Among 8 crystals of the CsCl type that contain gold, I searched for one with an elastic constant C44 of 49 GPa, within 1 GPa. The calculations used PBEsol in GPAW, one candidate per run.

From earlier calculations we have the formation energy for each candidate:

| candidate | formation energy (eV/atom) |
|---|---|
| MnAu | 0.1086 |
| TiAu | −0.3519 |
| LuAu | −0.8767 |
| HfAu | −0.4674 |
| LaAu | −0.7491 |
| CdAu | −0.2021 |
| MgAu | −0.6196 |
| LiAu | −0.4999 |

The choice was guided by earlier results for crystals of the CsCl type that contain gold. In those, a higher formation energy mostly came with a higher elastic constant C44.

The search began with TiAu. That gives 69 GPa.

The value is too high. Next came MgAu, with a lower formation energy of −0.6196 eV/atom. That gives 58 GPa.

A straight line through the last two points suggests a formation energy of about −0.8386 eV/atom. So I took LuAu, at −0.8767 eV/atom, the closest remaining match. That gives 49 GPa.

That matches the target of 49 GPa. The search ends with this crystal, after three runs.